Task: find which of 13 crystals that contain calcium had a band gap of 2.477 eV, within 0.200 eV. The band gap was calculated with revTPSS in VASP, one candidate at a time. For each candidate the formation energy had been calculated before. The table gives these values.

```
candidate,structure,formation energy (eV/atom)
CaBr2,fluorite,-2.1298
Ca2Ta2O7,Fd-3m,-3.0062
Ca3Al,Fm-3m,-0.0286
CaGe2,Cmmm,-0.4679
CaO,rock salt,-3.0166
Ba2CaMoO6,Fm-3m,-2.7153
Ca2ZrTiO6,P4/mmm,-3.1219
CaAgAs,P-62m,-0.8067
CaGe2,I4/mmm,-0.4165
CaMoPb2O6,Fm-3m,-1.7872
Ca2Bi,I4/mmm,-0.8107
Ca2Ge,antifluorite,-0.6272
Ca2MgP2O8,R-3m,-2.7264
```

Guide for the choice: in earlier results for crystals that contain calcium, those with a higher formation energy mostly had a smaller band gap. First candidate: Ba2CaMoO6. Its band gap came out as 2.139 eV. To bring the value up toward the target, a lower formation energy was tried: Ca2Ta2O7, at -3.0062 eV/atom, which gave 2.355 eV. That matched the target of 2.477 eV within the tolerance, and the search among crystals stopped here.